The aim is the strain along [010] under uniaxial stress at which Ga4In4As3P5 (Cm) has a volume per atom of 24.73 Å³ (tolerance 0.02 Å³). Runs were done with PBE in VASP. The setting can only take the values -0.8, 0, +0.8 and +1.6 %.

A first run at 0 % yields 24.64 Å³. The value so far is too low. Since stretching a crystal usually gives it more volume, the next setting to try is +1.6 %, which gives 24.84 Å³. The last two runs, joined by a straight line, reach the target at roughly +0.72 %. At +0.8 %, the nearest possible setting, the result is 24.74 Å³. That is close enough to 24.73 Å³ to be within the tolerance, so no further runs are needed.